A target lattice parameter a for InO (I4/mmm): search over the share of In replaced by Al

The lattice parameter a of InO (I4/mmm) is to be brought to 3.778 Å, within 0.020 Å. The required share of In replaced by Al is found by runs with HSE06, done in VASP. Only the settings 0, 25, 50, 75 and 100 % are available for runs.

At 0 %, a first value of 3.918 Å is obtained.

Too high a value was returned by the first run. That run had been made at an extreme setting. For this reason the remaining candidates all lie on one side, and 50 % is taken next. The result is 3.633 Å.

The target is placed at about 25 % by a straight line through the last two runs. The run at 25 %, the nearest setting, gives 3.790 Å.

With this, the tolerance is met after three runs. No further runs are made.

A summary of every run is given in the following table, in the order of calculation.

```
share replaced (%),a (Å)
0,3.918
50,3.633
25,3.790
```